Screening crystals of space group R-3m by longitudinal speed of sound

The goal is a crystal with a longitudinal speed of sound of 5.281 km/s, within 0.200 km/s. The candidates are 10 crystals of space group R-3m. We compute them one after another with MACE-MPA-0 in MACE 0.3.16.

Earlier calculations give the mean nearest-neighbour distance of each candidate, as listed below.

```
candidate   mean nearest-neighbour distance (Å)
MgPbS2                                   2.7509
Sc3Zn2GaO8                               2.0485
CoCu                                     2.5009
Co3Ge2Se2                                2.4045
Sc2AlGa2N5                               2.1439
InFe2Co4Si                               2.3755
MnW3                                     2.6987
Co3AgW2                                  2.5311
LaNd                                     3.7124
CsTe2Se6                                 2.7336
```

Previous results on crystals of space group R-3m indicate that the longitudinal speed of sound is mostly lower where the mean nearest-neighbour distance is larger. The search relies on this trend.

Our first candidate, MgPbS2, yields 4.310 km/s. The value lies below the target, so we move to a smaller mean nearest-neighbour distance. Co3AgW2 has 2.5311 Å and gives 5.160 km/s. The search is complete after two runs, as this crystal meets the target within the tolerance.